### The band gap of crystals of space group F-43m: a screening for a specified value

The question is which of 10 crystals of space group F-43m has a band gap of 0.9 eV, within 0.1 eV. The band gap is calculated for one candidate at a time with r2SCAN in GPAW. The mean atomic mass is already known for each candidate and is listed in the following table.

| candidate | mean atomic mass (u) |
|---|---|
| TaAlAgIr | 127.01 |
| LaAgPbTeO6 | 67.76 |
| Li2AlPt | 58.99 |
| BaNaZrBiO6 | 55.65 |
| InCu2Ag | 87.45 |
| SrCaZrHfO6 | 49.34 |
| MgZnIn4O8 | 48.35 |
| SrCaOsH6 | 36.00 |
| Li2InPt | 80.95 |
| LiInPtSn | 108.89 |

Earlier results show a trend for crystals of space group F-43m: those with a higher mean atomic mass mostly have a smaller band gap. Candidates are chosen with this in mind. The first calculation concerns BaNaZrBiO6. Its band gap comes out at 2.0 eV. This is above the target, so a crystal with a higher mean atomic mass is taken next. The choice is Li2InPt, whose mean atomic mass is 80.95 u, and it gives 0.0 eV. A straight line through the last two results puts the target at a mean atomic mass of about 69.56 u. Of the remaining candidates, LaAgPbTeO6 comes closest (67.76 u), and it gives 0.9 eV. With this result inside the tolerance, the search identifies this crystal as the one sought.